Which of 15 films that contain titanium has a work function of 4.580 eV, to within 0.070 eV? The work function is obtained candidate by candidate from PBEsol calculations in VASP. Each candidate's mean nearest-neighbour distance has been determined in earlier calculations. The values are as follows.

| candidate | crystal structure | film | mean nearest-neighbour distance (Å) |
|---|---|---|---|
| TiTaO4(010) | Cmmm | 10.1 Å | 1.95 |
| Ti5MoN6(100) | C2/m | 13.4 Å | 2.06 |
| TiNbMo2(010) | Imm2 | 6.6 Å | 2.64 |
| TiTa2W2C5(110) | I4/mmm | 6.6 Å | 2.10 |
| TiAlRu2(110) | Heusler | 6.4 Å | 2.53 |
| Ti4Si3C(100) | – | 13 Å, C at the surface | 2.29 |
| TiNiSn(110) | half-Heusler | 8.3 Å | 2.44 |
| ZrTiN2(110) | P4/mmm | 11.0 Å | 2.15 |
| Ti4CN3(110) | P4/mmm | 8.5 Å | 2.03 |
| TiAl(101) | P4/mmm | 9.2 Å | 2.75 |
| Hf3TiAl4(110) | – | 12 Å, Ti at the surface | 2.71 |
| Ti2HgSn(110) | Pmmm | 9.7 Å | 2.86 |
| ZrTi2CN2(110) | I4/mmm | 4.4 Å | 2.08 |
| Hf3Ti2C5(010) | Immm | 6.8 Å | 2.19 |
| ZrTiPt2Si2(100) | Pmn2_1 | 7.7 Å | 2.48 |

Among films that contain titanium, a larger mean nearest-neighbour distance has in earlier results mostly gone together with a larger work function, and the selection follows this relation. The first candidate is Ti5MoN6(100), with a work function of 3.432 eV. A result below the target calls for a crystal with a larger mean nearest-neighbour distance. The next candidate, TiAlRu2(110) (2.53 Å), gives 4.710 eV. Following a straight line through the two most recent results leads to a mean nearest-neighbour distance near 2.48 Å. The next candidate is therefore ZrTiPt2Si2(100), at 2.48 Å, giving 4.549 eV. This crystal is therefore the one sought, and the search ends.